### Adjusting the share of In replaced by Al to reach a set mean nearest-neighbour distance in In6WO12 (R-3)

We sought the share of In replaced by Al at which the mean nearest-neighbour distance of In6WO12 (R-3) reaches 1.895 Å to within 0.005 Å, using MACE-MPA-0 calculations in MACE. Runs are available at 0, 16.7, 50, 83.3 and 100 % and at no other settings.

At 0 %, the initial run gave a value of 2.051 Å.

An extreme setting was used for the first run, and its value exceeded the target. The remaining candidates therefore all lay to one side of it. Moving to 16.7 % gave 1.996 Å.

A straight line through the last two points reaches the target at about 47 %. The nearest available setting is 50 %, which gave 1.941 Å.

A linear estimate based on the last two runs places the target near 78 %. We therefore calculated at 83.3 %, the closest available setting, and obtained 1.907 Å.

From a linear estimate through the last two runs, the target should be reached at roughly 95 %. At 100 %, the closest accessible setting, the value was 1.894 Å.

With 1.894 Å at 100 %, the target was met. In total, five runs were required.